Find the biaxial strain in its plane for which the minimum direct gap of Ge2Sn2Se5S3 (single layer) equals 1.03 eV, within 0.02 eV. The calculations use HSE06@PBE and run in GPAW. All structures were first relaxed. This was done with PBEsol. The allowed settings are -2.4, 0, +1.2 and +2.4 %. We cannot run a calculation at any other setting.

At −2.4 %, the first calculation gives 0.84 eV. Step 2. The value from the first run is too low. That run used an end setting, so all remaining settings lie on one side of it. We take +1.2 % next. The result is 1.10 eV. Fit a straight line to the last two points. The target falls at about +0.2 %. So the next run is at 0 %. It gives 1.02 eV. This value is close enough to the target of 1.03 eV. The search stops here.